Using LDA in SIESTA, we seek the share of O replaced by N for which the maximum gap near the Fermi level of MoO3 (P2_1/m) comes to 1.01 eV, allowing a tolerance of 0.01 eV. All structures had previously been relaxed with rev-vdW-DF2, a different method from the one used for the properties. Because the runs could be performed only at 0, 4.17, 8.33 and 16.67 %, the search for the wanted value is restricted to these settings.

The first run, at 8.33 %, gives 0.98 eV. Since the value is too low and one point gives no direction, we try 0 % next, which yields 1.61 eV.

The target lies between the results at 0 % and 8.33 %, so the next run is at 4.17 %, between the two. It gives 1.01 eV. This lies within the tolerance, so the search ends here.